# Finding the right minimum direct gap among crystals of space group P4mm

The goal was to find, among 17 crystals of space group P4mm, a crystal with a minimum direct gap of 2.1 eV, give or take 0.1 eV. Candidates were calculated one by one with r2SCAN in VASP 6.6.1.

The table below shows the formation energy for every candidate, taken from earlier calculations.

```
candidate     formation energy (eV/atom)
CsTlICl                          −1.5263
GeSnTeSe                         −0.2080
LaLuCu2Te2O2                     −2.0232
HfPbO3                           −2.8765
SrCaZr2O6                        −3.5465
Ti2SnPb3O9                       −2.2447
YScIn2N4                         −1.0030
SrTi2SnO6                        −2.9441
Rb2Mg2SbP                        −0.7250
Ti2SnPbO6                        −2.5444
ZrHfSn2O6                        −2.6831
NaHf2BiO6                        −2.9127
CaTiPb2O6                        −2.2090
MoTeO6                           −1.4866
Sr2ZrHfO6                        −3.6574
PbZrO3                           −2.7767
Sc2GaInN4                        −1.0875
```

For crystals of space group P4mm, earlier results suggested that a higher formation energy usually meant a smaller minimum direct gap, so the search followed that lead.

The first candidate was Ti2SnPb3O9, with a minimum direct gap of 2.5 eV.

Since the value was above the target, LaLuCu2Te2O2 was tried next, with a higher formation energy of −2.0232 eV/atom. The result was 1.6 eV.

Fitting a straight line to the two latest results gave a formation energy of about −2.1463 eV/atom. The nearest remaining candidate, CaTiPb2O6 with −2.2090 eV/atom, yielded 2.1 eV.

The match was close enough to 2.1 eV, and the search among the crystals ended with this one.